Candidates are taken from 11 crystals that contain tungsten and calculated one by one with GPAW at the PBE+D3(BJ) level, until one has a formation energy within 0.02 eV/atom of −0.13 eV/atom. Earlier calculations give the following volume per atom for each candidate.

```
candidate   structure  volume per atom (Å³)
W3MoTe8            Pm                 24.40
WSnS4           P-3m1                 19.51
VW3Se6S2           Pm                 18.94
NbWSeS3          C2/m                 18.64
WMoTeSe2S          Pm                 20.37
NbW3S8           Pmm2                 17.60
Nb2W2Se5S3         Pm                 19.52
WMo3Se7S         P3m1                 19.39
W2MoSnS8         P3m1                 18.38
V2WMoO10          P-4                 13.51
VWMo2S8         P-6m2                 17.10
```

In earlier results for crystals that contain tungsten, volume per atom and formation energy mostly rise together: a larger volume per atom means a higher formation energy. This informs which candidate is tried. The search starts with WMo3Se7S, which gives −0.69 eV/atom. The result falls short of the target. The next choice, WMoTeSe2S, has a larger volume per atom of 20.37 Å³ and gives −0.58 eV/atom. Fitting a straight line to the last two points gives a volume per atom of about 24.38 Å³. W3MoTe8, at 24.40 Å³, is the nearest match left. It yields −0.13 eV/atom. This is the crystal being searched for, and the search ends.